**Finding the thickness of a film with (010) faces at which FeSb2 (Pnnm) has the desired mean nearest-neighbour distance**

The aim is to find the thickness of a film with (010) faces at which the mean nearest-neighbour distance of FeSb2 (Pnnm) comes to 2.5537 Å, within 0.0006 Å. Calculations with PBE in VASP are used for this. Runs may be made at 6.5, 9.8, 13 and 16.3 Å. No other settings are possible.

The initial run at 16.3 Å gives a value of 2.5663 Å. Since the first run was made at an extreme setting and returned a value that was too high, the search can continue in one direction only. The next run used 9.8 Å and gave 2.5626 Å. The change was in the right direction but too small. A run further on, at 6.5 Å, gives 2.5535 Å. This value meets the tolerance, and no further runs are needed.